## Selecting among crystals of space group R-3m by minimum direct gap

The question here is which of 15 crystals of space group R-3m has a minimum direct gap of 1.593 eV, within 0.100 eV, with the minimum direct gap calculated for one candidate at a time at the PBE level in VASP 6.6.1. The table below lists the formation energy of each candidate, taken from earlier calculations.

```
candidate    formation energy (eV/atom)
LiAsO2                          -1.2209
Zr2HfGe2O10                     -2.4024
CsLi6BiO6                       -1.6885
BaCdCl2F2                       -2.0677
LuTaO4                          -3.0843
TiSn3S8                         -0.5417
ScAl2GaN4                       -1.0297
Si4BiSb3O14                     -1.8170
BaMgF4                          -3.4736
ZnGeN2                           0.2465
MgGa2N2                         -0.4950
ZnSnN2                           0.3165
Rb5AuSb2                        -0.4488
TaAgN2                          -0.4648
HfSn3O8                         -1.8636
```

Among crystals of space group R-3m, earlier results indicate that a higher formation energy mostly goes together with a smaller minimum direct gap, which served as a guide in selecting the next candidate. The search starts with TaAgN2, for which the calculation gives 1.219 eV. As the result falls short of the target, the search turns to a crystal with a lower formation energy, namely TiSn3S8 (-0.5417 eV/atom), and obtains 0.595 eV. Contrary to the guiding rule, the result for TiSn3S8 lies further from the target, so factors other than the formation energy also play a part. Since the target is undershot, the next candidate is LiAsO2, whose formation energy is lower at -1.2209 eV/atom, and it returns 1.604 eV. This crystal is therefore the one that was sought, and the search ended there.